ZnSe (wurtzite): setting the shear modulus by share of Zn replaced by Mg

For ZnSe (wurtzite), the share of Zn replaced by Mg is varied until the shear modulus reaches 19.00 GPa, within 0.70 GPa. Each value comes from PBEsol in VASP. Settings available for runs: 0, 25, 50, 75 and 100 %. Intermediate values are not covered.

A first run at 100 % yields 14.59 GPa. Since the first run already sat at the end of the range and fell short of the target, only settings on one side are left. Next is 75 %: 16.60 GPa.

A straight line through the last two runs reaches the target at about 45 %. The nearest available setting is 50 %, which gives 19.26 GPa. This matches the target of 19.00 GPa within tolerance. The search stops after three runs.

The table below lists all runs described above, in the order in which they were made.

| share replaced (%) | shear modulus (GPa) |
|---|---|
| 100 | 14.59 |
| 75 | 16.60 |
| 50 | 19.26 |